**ZnS (P6_3mc): reaching a target transverse strain by varying the strain along [11-20] under uniaxial stress**

At which strain along [11-20] under uniaxial stress does the transverse strain of ZnS (P6_3mc) reach 0.6 %, within 0.1 %? We answer this with calculations using Stillinger-Weber in LAMMPS. The calculations can be done only at -3, -1.5, +1.5 and +3 %.

We begin with −3 %. This gives 1.3 %.

Our value is too high. It is known that a crystal that is stretched in one direction usually shrinks across it. This points to −1.5 % as the next setting. With −1.5 %, the value is 0.6 %. This value is close enough to the target. No further runs are needed.